## Finding the thickness of a film with (001) faces that gives GeO2 (I4_1/amd) a chosen mean nearest-neighbour distance

Runs in UPET 0.3.1 with PET-OMAD-S are used to find the thickness of a film with (001) faces at which the mean nearest-neighbour distance of GeO2 (I4_1/amd) comes to 1.9029 Å, to within 0.0010 Å. The available settings are 4.6, 6.8, 9.1 and 11.4 Å, and no others.

At 9.1 Å, the first calculation gives 1.8846 Å. That is too low, and one run does not show which way to go. A second run at 6.8 Å gives 1.8901 Å.

Closer, but not there yet. Going on to 4.6 Å gives 1.9022 Å. This is close enough, and the search ends.